The task is to find which of 9 crystals that contain molybdenum has a Young's modulus of 20 GPa, to within 4 GPa. We work through the candidates one by one. The calculations use SevenNet-l3i5 in SevenNet.

We already have the volume per atom for each candidate from earlier calculations. Here they are.

```
candidate,structure,volume per atom (Å³)
Hf3Mo3Si2C4,P-3m1,13.2
Ti2RuMo,P4/mmm,15.1
TiMo2B6,R-3m,8.7
TiTa2Mo2C5,I4/mmm,10.7
WMoN2,Pmm2,10.4
WMoC,I-4m2,12.6
NbMoTe2Se2,P2/m,26.5
Ta2Co9Mo,R3m,11.9
TiCo4Mo,F-43m,12.2
```

Among crystals that contain molybdenum, a larger volume per atom mostly goes with a lower Young's modulus. This is known from earlier results. It guided my choice.

The search begins with WMoN2. Its Young's modulus is 234 GPa. Since the result is too high, we look for a larger volume per atom. NbMoTe2Se2 has 26.5 Å³. Its result is 20 GPa. NbMoTe2Se2 gives 20 GPa, which is close enough to 20 GPa. The search is finished after two runs.